Calculations with AM05 in VASP 6.6.1 were run to find the share of Sb replaced by As that brings the lattice parameter a of BSb (zinc blende) to 4.777 Å, within 0.020 Å. For this search, the permitted settings are 0, 25, 50, 75 and 100 % and no others.

The first run, at 75 %, gives 4.894 Å. This is above the target, and one run does not show which way to go, so a second run is made at 25 %. It gives 5.121 Å. Turning the other way, to 100 %, yields 4.775 Å. With this, the search is complete after three runs.